How the mean nearest-neighbour distance of Co2Ir (P3m1) responds to pressure

At which pressure does Co2Ir (P3m1) have a mean nearest-neighbour distance of 2.516 Å, to within 0.001 Å? We address this with PBE calculations in VASP. Only the settings 0, 1.5, 3 and 6 GPa were available for the runs.

We begin at 0 GPa. The result is 2.528 Å.

The value obtained so far is too high. Since pressure usually brings the atoms closer together, the search moves to 1.5 GPa. This run gives 2.522 Å.

Fitting a straight line to the last two runs points to about 3.0 GPa. We take 3 GPa as the nearest option. The result is 2.516 Å.

This is close enough to the target value of 2.516 Å. The search therefore ends.